The transverse speed of sound is to be calculated, candidate by candidate, for 12 crystals that contain zirconium until one matches 5.045 km/s within 0.090 km/s. All runs use PBEsol in the unnamed code.

Earlier calculations give the volume per atom of each candidate:

```
candidate    structure  volume per atom (Å³)
Zr3HfSi8            Cm                  16.2
Zr3HfCN3         Pm-3m                  11.9
ZrTi2WC4         I-4m2                  10.6
ZrSe2           P2_1/c                  22.7
ZrTaVN3            P-6                  10.8
Zr2GaSb3         P-4m2                  21.9
Zr4Si7Ge            Cm                  16.5
ZrW3C4            R-3m                  10.7
ZrHfMo2N4         P2/m                  10.8
ZrMoSi            Fmmm                  16.1
ZrTiGe             R3m                  19.6
Ba4Zr3HfO12      Im-3m                  14.6
```

For crystals that contain zirconium, a lower transverse speed of sound has mostly been found together with a larger volume per atom, and the selection relies on this. Starting with ZrMoSi, we obtain a transverse speed of sound of 3.806 km/s. Too low: the next candidate needs a smaller volume per atom. ZrTi2WC4, at 10.6 Å³, yields 5.007 km/s. This crystal meets the target of 5.045 km/s within the tolerance, so the search stops here.